Here we're looking for the biaxial strain in the (100) plane that gives MnAlFe2 (Heusler) a maximum zone-centre vibration frequency of 415.2 cm⁻¹, within 0.8 cm⁻¹. The calculations are done with SevenNet-l3i5 in SevenNet 0.13.0. The runs are limited to -0.75, 0, +0.75 and +1.5 %, with nothing in between.

The first run, at 0 %, gives 405.0 cm⁻¹. That's too low, and from one run we can't tell which way to go, so we try +0.75 %. It gives 401.9 cm⁻¹. That moved us away from the target. Next is -0.75 %, on the other side, giving 414.6 cm⁻¹. This is close enough to 415.2 cm⁻¹, within the tolerance, so the search is done after three runs.